**Biaxial strain in the (10-10) plane needed for the target mean nearest-neighbour distance of ZnHgTeSe (R3m)**

Using PBEsol in VASP, we search for the biaxial strain in the (10-10) plane at which the mean nearest-neighbour distance of ZnHgTeSe (R3m) equals 2.56 Å within 0.01 Å. At present, runs can be done only at -4.5, -3, -1.5 and 0 %.

We start at 0 % and obtain 2.59 Å. The value so far is too high. Since stretching a crystal usually moves its atoms apart, the next run used -1.5 %, which gave 2.58 Å. The last two runs, joined by a straight line, point to about -4.5 %. The nearest setting available is -4.5 %, which gives 2.54 Å. By a straight line through the last two points, the target lies near -3.0 %. At -3 %, the closest available, the result is 2.56 Å. This is within tolerance of the target, so the search ends.